The search described below seeks the share of Se replaced by S at which MgZn2CdSe4 (Cm) has a band gap of 1.62 eV, within 0.04 eV, with every run done with PBEsol in VASP 6.6.1. Runs are available at 0, 25, 50, 75 and 100 % and at no other settings, which means the setting in question can only be one of these.

The initial run is made at 50 % and gives 1.55 eV. As the result is too low and the direction of change is not yet known, the next run is placed at 25 %, which yields 1.29 eV.

The last step went the wrong way, so the next run is placed on the other side, at 75 %, and gives 1.64 eV. The result is within the tolerance of the target, which concludes the search.